Which of 9 crystals of space group P6/mmm has a volume per atom of 12.7 Å³, within 0.3 Å³? We calculate the volume per atom with PBE+U in VASP, one candidate at a time. For every candidate, the mean atomic mass is known in advance and listed below.

```
candidate    mean atomic mass (u)
MgB2                           15
GdRe6Sn6                      153
LaGd2Ni13C2                    69
Sm2Gd3Si10                     70
GdNi4B                         67
EuMn6Sn6                       92
Eu2PdSi3                       82
Eu2Rh9B6                       76
Gd2ErRh13C2                   102
```

We can use what earlier results tell us about crystals of space group P6/mmm. In these, the ones with a higher mean atomic mass mostly also have a larger volume per atom, and this steers the search.

The first candidate is Gd2ErRh13C2, and its volume per atom comes out at 15.8 Å³.

The value lies above the target, so we turn to Eu2Rh9B6, whose mean atomic mass of 76 u is lower. It comes out at 14.0 Å³.

Joining the last two results with a straight line points to a mean atomic mass of about 57 u. Among the remaining crystals, GdNi4B is closest with 67 u. It yields 12.6 Å³.

This is the crystal that meets the target, found after three runs.